The question here is which biaxial strain in the (100) plane gives BiSBr (Pnma) a minimum direct gap of 1.73 eV, within 0.01 eV. We calculate the minimum direct gap with PBE+D3, using SIESTA. We can only run the calculations at -3, -1.5, 0, +1.5 and +3 %.

At 0 %, our first run yields 1.88 eV. This is too high, and one run does not show which way to move, so we make a second run at +1.5 %. It gives 1.81 eV.

A straight line through the last two runs reaches the target at about +3.2 %. The nearest available setting is +3 %, which gives 1.73 eV. The search stops here, with three runs in total, because this value matches 1.73 eV closely enough.